# Adjusting biaxial strain in the (001) plane to set the in-plane stress of GaAlN2 (P-4m2)

The question was at which biaxial strain in the (001) plane the in-plane stress of GaAlN2 (P-4m2) reached 4.637 GPa, within 0.500 GPa. It was answered with PBE calculations in VASP 6.6.1. Runs were available for -2, -1, +1 and +2 %, and only for these.

The search began at -2 %, which gave -5.652 GPa. It is known that more stretching needs more tensile stress. With the value too low, -1 % was chosen next and gave -2.723 GPa. Since the last step had not gone far enough, the search continued to +1 %. The result was 2.520 GPa. A linear estimate from the last two runs put the target at about +1.8 %. The run was made at +2 %, the closest setting available, and gave 4.870 GPa. The search ended here, since the result was within the tolerance.